## Which biaxial strain in the (001) plane gives the wanted band gap for LaLuAl2O6 (I-42m)

At which biaxial strain in the (001) plane does the band gap of LaLuAl2O6 (I-42m) equal 3.77 eV, within 0.02 eV? Calculations with AM05 in SIESTA 5.4.2 settle it. All structures had first been relaxed with PBE. Only -1.5, -0.75, 0, +0.75 and +1.5 % can be used. Other settings are not available for runs.

First run: at +1.5 %, the value is 3.94 eV. The first run used the setting at one end of the range. Its value was too high. Only settings on one side remain. The next run uses 0 %. It gives 3.80 eV. The change helped but was not enough. A run further on, at -0.75 %, gives 3.72 eV. The target, 3.77 eV, sits between two neighbouring settings. These are -0.75 % and 0 %. Each result is outside the tolerance. 0 % gives the nearer value, 3.80 eV. Interpolating between them gives roughly -0.28 %.

Below is the full list of runs. The rows follow the order of the calculations.

```
strain (%)  band gap (eV)
1.5                  3.94
0                    3.80
-0.75                3.72
```